# Sc2AlGaN4 (I-4): the strain along [110] under uniaxial stress required for a specified transverse strain

We searched for the strain along [110] under uniaxial stress that brought the transverse strain of Sc2AlGaN4 (I-4) to -0.8 %, within 0.1 %, using r2SCAN calculations performed with the unnamed code. The grid of settings comprised -3, -1.5, +1.5 and +3 % only.

Starting at +3 %, we obtained -1.2 %. The value obtained so far was too low. Since a crystal that is stretched in one direction usually shrinks across it, the next run used +1.5 %, which gave -0.6 %. Between +1.5 % and +3 %, two adjacent settings, the results enclosed the target of -0.8 %, but neither came within the tolerance. The closer of the two was +1.5 %, which gave -0.6 %. By linear interpolation, the target would be reached at about +2.0 %.